The question is at which pressure the lattice parameter c of Li4HgGeO4 (C2/m) equals 5.9882 Å, to within 0.0200 Å. It is answered by SevenNet-0 calculations carried out in SevenNet. Runs are available only at the following settings: 0, 3, 6 and 12 GPa.

At 0 GPa, the calculated value is 6.0511 Å.

The current result is too high. It is known that pressure usually shortens the lattice parameters. Accordingly, 3 GPa is chosen next. Result: 5.9459 Å.

Result of the search: no suitable setting. The target value 5.9882 Å lies between the results for the neighbouring settings 0 GPa and 3 GPa. Of these, 3 GPa is closer, at 5.9459 Å. Interpolating linearly between them places the target near 1.8 GPa.